Search for a target density among crystals of space group Amm2

The aim is to find, among 12 crystals of space group Amm2, one with a density of 3.2 g/cm³ to within 0.4 g/cm³. Candidates are calculated one after another using PBEsol in VASP 6.6.1. Known values of the mean atomic mass for all candidates appear in the table below.

```
candidate     mean atomic mass (u)
ScTiBi2O6                    60.68
CdSnSb2                     118.66
Sc3AlN4                      27.23
ZrHfAl2Ni2                   73.51
Ta5Nb3N8                     80.97
MnFe11Pd2Pt2                 79.51
TiVSi4                       35.19
TaPb2PO6                     72.23
PdPtSi                      109.86
VPb2BiO6                     77.03
Si3GeC4                      25.62
Sr2HfPbO6                    65.69
```

Guided by earlier results for crystals of space group Amm2, in which a higher mean atomic mass mostly came with a higher density, the search picks its candidates accordingly. As a starting point, PdPtSi is calculated, giving a density of 12.9 g/cm³. Since the result exceeds the target, the next candidate is Sc3AlN4, with a lower mean atomic mass of 27.23 u. Its result is 3.3 g/cm³. In total two runs were needed to find the crystal that was looked for.